# Searching crystals of space group Cm that contain phosphorus for a wanted band gap

We look for a band gap of 1.388 eV, to within 0.050 eV, among 10 crystals of space group Cm that contain phosphorus, calculating the candidates one by one with PBEsol in Quantum ESPRESSO 7.5.

Each candidate comes with a known mean atomic mass, as listed below.

```
candidate     mean atomic mass (u)
AlInSbP                      73.63
GaIn4Sb4P                   104.70
InPN2O                       37.96
Cs4P3Cl3                     73.09
BaMoAsPO8                    38.93
Al2Ga3P5                     41.80
In3AsPN                      77.39
Ga5As2P3                     59.14
AlIn4AsP4                    68.51
AlGa3In2AsP5                 57.97
```

For crystals of space group Cm that contain phosphorus, earlier results suggest that the band gap is mostly smaller where the mean atomic mass is higher. We let this guide the search. The first candidate is Cs4P3Cl3, and its band gap comes out as 0.585 eV. The value is too low. AlGa3In2AsP5 has a lower mean atomic mass, namely 57.97 u, so it comes next, giving 0.984 eV. Drawing a straight line through the last two points, we expect the target at a mean atomic mass of roughly 42.66 u. Al2Ga3P5, with 41.80 u, is nearest among those left. Its result is 1.359 eV. This is the crystal we were looking for, and the search ends here.